This exercise finds the biaxial strain in the (010) plane giving Nb2O5 (Pmmn) an effective electron mass of 0.728 mₑ, within 0.008 mₑ. All runs are PBE calculations in SIESTA. All structures had been relaxed beforehand with r2SCAN. The choice of settings is limited to 0, +0.75, +1.5 and +2.25 %.

The first run, at +0.75 %, gives 0.679 mₑ. This is too low, and one run does not show which way to go. A second run at +2.25 % gives 0.798 mₑ. The linear estimate from the last two runs is about +1.37 %. We use the closest setting, +1.5 %, and get 0.733 mₑ. The deviation from the target of 0.728 mₑ is within the tolerance, so no further runs are needed.

Below, the runs described above are listed in the order they were made.

```
strain (%),electron mass (mₑ)
0.75,0.679
2.25,0.798
1.5,0.733
```